For Au (fcc), we search for the pressure that brings the lattice parameter a to 4.0329 Å, accepting any result within 0.0040 Å. All runs use PET-OMAD-S in UPET. Runs are available at 0, 3, 6 and 12 GPa and at no other settings.

The first run, at 0 GPa, gives 4.0766 Å. The value obtained so far is too high. Since pressure usually shortens the lattice parameters, the next run uses 6 GPa, which gives 4.0301 Å. With this result inside the tolerance, we stop after two runs.